# Shear strain between [100] and [010] as a route to a target effective hole mass in ZrTi3O8 (Cmmm)

At which shear strain between [100] and [010] does the effective hole mass of ZrTi3O8 (Cmmm) reach 2.80 mₑ, within 0.05 mₑ? Calculations with LDA in the unnamed plane-wave code answer this. The available settings are 0, +1.5, +3 and +4.5 %, and no others can be run.

At 0 %, the first value is 2.43 mₑ. An end setting was tried first, and the value it gave lies below the target. The remaining candidates are therefore all on one side. +1.5 % is next and yields 2.49 mₑ. The change was in the right direction but too small. Continuing to +3 % gives 2.79 mₑ. That lies within the tolerance around the target of 2.80 mₑ. The search stops here.